At what biaxial strain in the (0001) plane does GaIn3Se3S (P3m1) have a mean nearest-neighbour distance of 2.598 Å, within 0.002 Å? PBE+D3(BJ) runs in GPAW 26.7.0 are used to find out. The available settings are -1.5, 0, +1.5 and +3 %, and nothing in between can be run.

Run one: 0 %, giving 2.582 Å. So far the result is too low, and stretching a crystal usually moves its atoms apart. That points to +3 %, which gives 2.611 Å.

From the last two runs, a linear estimate gives roughly +1.7 %. +1.5 % is the nearest setting on offer, and it yields 2.597 Å. Close enough to 2.598 Å. The search stops after three runs.